This brief seeks the thickness of a hydrogen-capped film with (110) faces that brings the band gap of SiC (zinc blende) to 2.956 eV within 0.060 eV, using HSE06 in VASP. Before the calculations, the structures were relaxed using PBE. The choice of setting is confined to 4.6, 9.3, 13.9 and 18.6 Å.

First run: 2.518 eV at 18.6 Å. An extreme setting was tried first and gave too low a value. The remaining options all lie on one side, so 13.9 Å comes next: 2.603 eV. Moving on in the same direction to 4.6 Å gives 3.751 eV. The target lies between the results at 4.6 Å and 13.9 Å, so the next run is at 9.3 Å, between them. It gives 2.986 eV. That is close enough to 2.956 eV, and the search finishes here.